Strain along [111] under uniaxial stress as a control on the uniaxial stress of FeCo (CsCl type)

For FeCo (CsCl type), we search for the strain along [111] under uniaxial stress that yields a uniaxial stress of -6.99 GPa within 0.60 GPa, running EAM calculations in LAMMPS 22 Jul 2025. We restrict the runs to -2, -1, +1 and +2 %, and no intermediate settings are computed.

At +2 %, the first calculation yields 5.55 GPa. The value so far is too high. Since more stretching needs more tensile stress, the search moves to -1 %, which gives -3.35 GPa. A linear estimate places the target at about -2.2 %. Taking the nearest available setting, -2 %, we obtain -7.13 GPa. This is within the tolerance of the target value, so the search ends.

For reference, the table below gives the full sequence of runs described so far.

| strain (%) | uniaxial stress (GPa) |
|---|---|
| 2 | 5.55 |
| -1 | -3.35 |
| -2 | -7.13 |